Finding the pressure that gives Al12NiAgRh2 (I4/mmm) the wanted lattice parameter c

At what pressure does Al12NiAgRh2 (I4/mmm) reach a lattice parameter c of 29.4142 Å, within 0.0300 Å? To find out, I run calculations with r2SCAN in the unnamed plane-wave code. The setup allows runs at 0, 2, 4, 6 and 8 GPa, with no settings in between or beyond these.

First run: at 0 GPa, the value is 29.9824 Å. The value so far is too high. Since pressure usually shortens the lattice parameters, the next run moves to 2 GPa, which gives 29.8250 Å. The straight line through the two latest points crosses the target at roughly 7.2 GPa. At 8 GPa, the nearest setting, the value is 29.4291 Å. The result is within the tolerance, so no further runs are needed. The search took three runs in total.